I looked among 13 crystals that contain barium for an elastic constant C12 of 42.1 GPa, within 3.0 GPa. The elastic constant C12 was calculated for one candidate after another, with PBEsol in Quantum ESPRESSO 7.5. Earlier calculations give the formation energy of all candidates, as listed below.

| candidate | formation energy (eV/atom) |
|---|---|
| Ba2CaF6 (P-3m1) | -3.913 |
| BaCu2Se2 (I4/mmm) | -0.878 |
| Ba2TiSnO6 (Fm-3m) | -2.772 |
| BaGaGeH (P3m1) | -0.559 |
| BaHf2PbO6 (P4/mmm) | -3.043 |
| BaSrSi (half-Heusler) | -0.316 |
| Ba2TiSnO6 (P4mm) | -2.769 |
| BaTiO3 (R3m) | -3.229 |
| Ba2SbCl (R-3m) | -1.633 |
| BaCa2Sb2 (P-3m1) | -1.066 |
| BaGaSnH (P3m1) | -0.570 |
| Ba2MgTeO6 (Fm-3m) | -2.325 |
| BaZnAsF (P4/nmm) | -1.894 |

I relied on a trend seen in earlier results for crystals that contain barium: where the formation energy is higher, the elastic constant C12 mostly falls.

My first calculation was for BaCa2Sb2. The result is 25.8 GPa. Since the result is too low, the next candidate has a lower formation energy. I chose BaZnAsF (-1.894 eV/atom), which gives 26.5 GPa. That is too low, so I turned next to a crystal with a lower formation energy: Ba2MgTeO6, whose formation energy is -2.325 eV/atom. It gives 82.9 GPa. After three runs, the search ends without a match. From the results so far and the rule that guided the search, I expected the wanted crystal to have a formation energy between -2.325 eV/atom and -1.894 eV/atom, but none of the untried candidates falls in that range. The closest result was that of BaZnAsF, at 26.5 GPa.